The task is to find a share of Si replaced by Ge for CoAgSi2 (Pmc2_1). At that share of Si replaced by Ge, the mean nearest-neighbour distance should be 2.444 Å, within 0.003 Å. Calculations with PET-OMat-S in UPET 0.3.1 answer this. The settings at which a calculation may be performed are restricted to 25, 50, 75 and 100 %.

A first calculation at 25 % gives 2.375 Å. The first run used a setting at one end of the range. Its result was too low. Only settings on one side remain. The next run uses 50 %. It gives 2.384 Å. The last change helped but fell short. Continue in the same direction to 75 %. There the value is 2.410 Å. The value moved toward the target. It did not reach it. A run at 100 %, further in the same direction, gives 2.442 Å. The target is met within the tolerance. That ends the search after four runs.